To identify a crystal with a band gap of 3.595 eV (tolerance 0.100 eV) among 16 crystals that contain magnesium, candidates were calculated sequentially with revPBE in Quantum ESPRESSO. The input structures were relaxed with PBEsol prior to this work.

For all candidates the mean atomic mass is available in advance:

| candidate | mean atomic mass (u) |
|---|---|
| MgTe (zinc blende) | 76.0 |
| MgNb2O6 (Pbcn) | 34.0 |
| MgSnO3 (R-3) | 38.2 |
| MgHgS2 (P3m1) | 72.3 |
| MgSnAs2 (R3m) | 73.2 |
| Mg3ZnO4 (R-3m) | 25.3 |
| MgHgTe2 (P-4m2) | 120.0 |
| MgNb2O6 (P2/c) | 34.0 |
| MgO (P4_2/mnm) | 20.2 |
| SrMg2Bi2 (P-3m1) | 110.8 |
| MgAg3 (Cu3Au type) | 87.0 |
| MgCd4Te3Se2 (I-4m2) | 101.5 |
| SrMg2Sb2 (P-3m1) | 76.0 |
| MgZnO2 (P3m1) | 30.4 |
| SrMg2As2 (P-3m1) | 57.2 |
| Mg3ZnO4 (Cmmm) | 25.3 |

The selection uses a trend from earlier results for crystals that contain magnesium: where the mean atomic mass is higher, the band gap is mostly smaller.

The first candidate is MgHgS2. Its band gap comes out as 0.930 eV.

Too low. Moving to a lower mean atomic mass, the next run is MgO (mean atomic mass 20.2 u), with a result of 3.660 eV.

This is the required crystal. The search is complete after two runs.